## Selecting from crystals of four elements by formation energy

In this example we search 11 crystals of four elements for a formation energy of −0.3361 eV/atom, allowing 0.0600 eV/atom, and we calculate the formation energy of one candidate at a time with PBEsol in VASP. For each candidate the mean atomic mass is already known, as the following table shows.

| candidate | mean atomic mass (u) |
|---|---|
| Co3Pd3PtW (P-4m2) | 109.4 |
| Cs2SnI4Br2 (I4/mmm) | 116.9 |
| Na3Cr3GeO8 (P2/m) | 28.4 |
| AlCd3Pt3As (Pmm2) | 128.0 |
| Cd10Te3Se5S2 (Pm) | 98.3 |
| Sc3AlIn3N7 (Cm) | 43.2 |
| Ag3AuPd3Sb (Pmmm) | 120.2 |
| MnAgPtGe (F-43m) | 107.6 |
| BaZrIr6Si4 (P6/mmm) | 124.5 |
| ZnCdGeO4 (Pmc2_1) | 44.9 |
| BaCuPbO4 (I4mm) | 67.4 |

Our choice is guided by earlier results for crystals of four elements, in which a higher mean atomic mass mostly went along with a higher formation energy.

The first candidate is Sc3AlIn3N7, and the calculation gives a formation energy of −0.9509 eV/atom.

As the last result is too low, we pick BaCuPbO4, whose mean atomic mass of 67.4 u is higher, and find −1.3170 eV/atom.

Contrary to the rule of thumb, BaCuPbO4 took us further from the target, which shows that the mean atomic mass does not decide everything. The search goes on. To raise the result, a candidate with a higher mean atomic mass is selected: BaZrIr6Si4 (124.5 u), giving −0.6571 eV/atom.

Since the value is too low, the search turns to a higher mean atomic mass, choosing AlCd3Pt3As (128.0 u). It gives −0.3246 eV/atom.

That falls within the tolerance, so the search ends here with this crystal after four runs.